This search goes through 11 crystals that contain antimony to find a density of states near the Fermi level of 0.16 states/eV per atom, within 0.03 states/eV per atom. One candidate is calculated at a time, using PBEsol in PySCF 2.15.1. The crystal structures were relaxed beforehand with r2SCAN.

The mean atomic mass is already known for every candidate:

| candidate | structure | mean atomic mass (u) |
|---|---|---|
| GaSb | P6/mmm | 95.7 |
| SnSb | P6/mmm | 120.2 |
| SnSb | CsCl type | 120.2 |
| YSb | CsCl type | 105.3 |
| InSb | rock salt | 118.3 |
| SnSb | zinc blende | 120.2 |
| InBSb2 | P3m1 | 92.3 |
| Cd3BiSbAs2 | P-6m2 | 116.8 |
| SbO2F | P4/mmm | 43.2 |
| GaInSbP | P3m1 | 84.3 |
| GaInSbAs | P3m1 | 95.3 |

For crystals that contain antimony, earlier results show that the density of states near the Fermi level is mostly higher where the mean atomic mass is higher. This helps in choosing which candidate to try. For a start, SnSb (CsCl type) is taken. Its density of states near the Fermi level is 0.59 states/eV per atom. The result is above the target. A crystal with a lower mean atomic mass is next, GaInSbP at 84.3 u, and it gives 0.17 states/eV per atom. That settles it: this is the crystal that was looked for.